**Which value of the pressure gives VPtS4 (P2/m) the required volume per atom**

Here is a search problem. For VPtS4 (P2/m), at which pressure does the volume per atom come to 17.025 Å³ within 0.030 Å³? The runs use PBE+D3(BJ) in the unnamed plane-wave code. Only the settings 0, 0.5, 1 and 2 GPa are open to us, so we work with these.

The first run, at 0 GPa, gives 17.387 Å³. The current value is too high, and pressure lowers the volume per atom. Both together point to 1 GPa as the next setting. Running it gives 17.044 Å³. We are within the tolerance now, and the search stops.